This search runs through 14 crystals of three elements, one HSE06 calculation in VASP 6.6.1 at a time, until a band gap of 3.53 eV, within 0.20 eV, turns up. All calculations start from crystal structures that PBE has already relaxed. Below, each candidate appears with its known mean atomic mass.

| candidate | mean atomic mass (u) |
|---|---|
| YAl3N4 (P3m1) | 28 |
| Sc5GaN6 (P2/m) | 32 |
| SiGeS4 (I-4) | 38 |
| ScIn5N6 (Cm) | 59 |
| LiNbS3 (R3c) | 39 |
| HgZnTe2 (P3m1) | 130 |
| Al3As2P (Cmc2_1) | 44 |
| In6AsP5 (P3m1) | 77 |
| Zr3HfO8 (Immm) | 48 |
| Zn5Te3Se2 (R3m) | 87 |
| SnPb6S7 (R-3m) | 113 |
| RuPbSe4 (Cmmm) | 104 |
| TiGe2O6 (C2) | 32 |
| ZrTi3O8 (Pm) | 30 |

Among crystals of three elements, a higher mean atomic mass mostly goes with a smaller band gap, according to earlier results. The search uses this to pick its next candidate.

1. We begin with In6AsP5, which gives 0.94 eV.
2. Since the value lies below the target, we choose YAl3N4 for its lower mean atomic mass, 28 u. Its result is 3.40 eV.

This crystal fits the target, and the search finishes after two runs.